The aim was to identify, among 13 crystals that contain strontium, a crystal whose elastic constant C33 equals 359.53 GPa to within 10.00 GPa. Calculations at the PBEsol level were run with the unnamed code for one candidate at a time. Values of formation energy from earlier calculations are collected below for all candidates.

\begin{tabular}{lrr}
\hline
candidate & structure & formation energy (eV/atom) \\
\hline
SrRhGe3 & I4mm & -0.633 \\
SrPdP & P6\_3/mmc & -1.037 \\
SrZnCdAs2 & P3m1 & -0.608 \\
Sr2HfTiO6 & P4/mmm & -3.303 \\
SrTi2PbO6 & P4/mmm & -2.812 \\
SrGeSn & P-6m2 & -0.459 \\
SrCaRu2O6 & P4/mmm & -1.805 \\
SrCuAgGe2 & I-4m2 & -0.369 \\
BaSrSbCl & P4/mmm & -1.602 \\
Sr2Cu2SeSF2 & P4mm & -2.092 \\
SrCaTi2O6 & P4/mmm & -3.221 \\
Sr2MgS3 & P-3m1 & -1.916 \\
SrGa2Ir3 & P6/mmm & -0.454 \\
\hline
\end{tabular}

The selection is guided by earlier results for crystals that contain strontium, in which a higher formation energy mostly went with a lower elastic constant C33.

SrGeSn was calculated first, yielding an elastic constant C33 of 53.77 GPa. Since the last result was too low, a candidate with a lower formation energy was taken. For Sr2HfTiO6 (−3.303 eV/atom), 353.89 GPa was obtained. The target of 359.53 GPa is thus met within the tolerance, and the search is concluded after two runs.